A target estimated Vickers hardness among crystals of space group P3m1

To find which of 15 crystals of space group P3m1 has an estimated Vickers hardness of 6.7 GPa within 0.2 GPa, we run PET-OMAD-S calculations in UPET 0.3.1, one candidate at a time.

From earlier calculations, we have the following values of bulk modulus for the candidates.

```
candidate    bulk modulus (GPa)
GeSn2C                     72.7
Ga4SbAs3                   58.4
Al3BAs2P2                  84.5
B8P7N                     177.4
Si7Sn                      79.4
GaIn5Sb6                   41.9
AlIn2N3                   148.1
AlIn4BAs6                  60.2
Si4Ge3Sn2C3               101.5
AlGaIn4As6                 55.8
GeSn                       48.7
Si3GeSn2                   60.2
Si2Ge                      80.5
In6AsPN4                   92.6
AlGa2P3                    79.7
```

Earlier work on crystals of space group P3m1 suggests a helpful rule for them: where the bulk modulus is higher, the estimated Vickers hardness is mostly higher as well. This guides the choice.

1. Starting with Si4Ge3Sn2C3, the calculation gives 8.3 GPa.
2. Too high, so a lower bulk modulus is called for. The next choice is Al3BAs2P2, at 84.5 GPa, and it yields 6.6 GPa.

It therefore matches the target of 6.7 GPa, and the search is complete.